# Selection by density from crystals of space group I-4

This section searches 14 crystals of space group I-4 for a density of 5.088 g/cm³ ± 0.200 g/cm³. Calculations use PET-OMat-S in UPET, one candidate at a time.

Each candidate is listed with its known mean atomic mass.

| candidate | mean atomic mass (u) |
|---|---|
| TiSiO4 | 23 |
| ScAl2GaN4 | 28 |
| BAsO4 | 25 |
| BaNiSnTe4 | 118 |
| BeAg2SnSe4 | 82 |
| CdCu2SiS4 | 49 |
| BaCaWMoO8 | 49 |
| HfMo2SiO8 | 44 |
| SiSnPb2P4 | 86 |
| BeSO4 | 18 |
| VPO4 | 24 |
| Al2CdSe4 | 69 |
| LiNiAsO4 | 29 |
| ZnAg2SiSe4 | 78 |

Earlier results for crystals of space group I-4 show that those with a higher mean atomic mass mostly have a higher density. This guides the choice of candidates.

For ScAl2GaN4, the first candidate, the calculation gives 3.926 g/cm³. Too low. Next candidate with a higher mean atomic mass: BaCaWMoO8 (49 u), result 5.206 g/cm³. This crystal fits the search, which ends after two runs.